This section finds the biaxial strain in the (10-10) plane at which AlInSbP (P3m1) has a mean nearest-neighbour distance of 2.593 Å, within 0.001 Å. The runs use PET-OMat-S in UPET 0.3.1. The available runs are limited to -1, 0, +1 and +2 %.

A first run is made at 0 %. The result is 2.584 Å. The result so far is too low. Since stretching a crystal usually moves its atoms apart, the next setting is +1 %. It gives 2.588 Å. A linear estimate from the last two runs puts the target near +2.2 %. The closest available setting is +2 %, which gives 2.593 Å. The result is close enough to the target. The search took three runs.